Screening crystals of space group C222_1 by minimum direct gap

The aim is to find, among 14 crystals of space group C222_1, one with a minimum direct gap of 1.96 eV ± 0.20 eV. Candidates are calculated one by one with PBEsol in GPAW.

The candidates and their known mean atomic mass are listed here.

```
candidate   mean atomic mass (u)
AlPO4                         20
K4ZnAs2                       53
Sc3TaO7                       39
LaP3O9                        29
K4ZnSb2                       66
AlGa2Sb3                      89
GeO2                          35
K4ZnP2                        41
NaLiGa2Se4                    61
LaAs3O9                       39
Si3GeC2                       30
LaSb3O9                       50
AlGaInAs3                     73
Y3TaO7                        51
```

Earlier results for crystals of space group C222_1 show that those with a higher mean atomic mass mostly have a smaller minimum direct gap. This guides the choice.

A first calculation on Sc3TaO7 gives 3.51 eV. The result exceeds the target. We move to Y3TaO7, with a higher mean atomic mass of 51 u, and get 3.76 eV. For Y3TaO7, the value moved the wrong way. The mean atomic mass is therefore not the only factor. The search goes on. To bring the value down, a crystal with a higher mean atomic mass is chosen. This is K4ZnSb2 (66 u), which gives 1.02 eV. Drawing a straight line through the last two results gives a mean atomic mass near 61 u. Next is NaLiGa2Se4, with 61 u. It gives 1.92 eV. That is within the tolerance, so this crystal is the one sought. The search took four runs.